Screening of crystals of space group C2/m for a target minimum optical phonon frequency

The task is to identify which of 13 crystals of space group C2/m has a minimum optical phonon frequency of 49.6 cm⁻¹ within 2.0 cm⁻¹. Candidates are calculated one after another with SevenNet-0+D3(BJ), using SevenNet. The bulk modulus of each candidate, known from earlier calculations, is listed in the following table.

```
candidate  bulk modulus (GPa)
HfSiSn2O8              207.90
PtSnSe2S2               34.59
ScInCu2O4              131.51
Na2CeYSe4               40.72
ZnCdBr4                 18.90
Hf2SnS6                 41.23
ScGaO3                 141.95
ScAlIn2O6              173.50
HfSiGe2O8              219.42
ScAlCu2O4              143.35
AlGaCu2O4              169.77
Zr2HfSiO8              204.96
ScGaCu2O4              140.12
```

Earlier results for crystals of space group C2/m show that those with a higher bulk modulus mostly have a higher minimum optical phonon frequency. This was used to guide the choice of candidates. For ScInCu2O4, the first candidate, the minimum optical phonon frequency is calculated to be 56.8 cm⁻¹. With the result above the target, Hf2SnS6 is selected next for its lower bulk modulus of 41.23 GPa. This yields 50.9 cm⁻¹. This crystal is thus the one sought, and no further candidates were calculated. In total, two runs were made.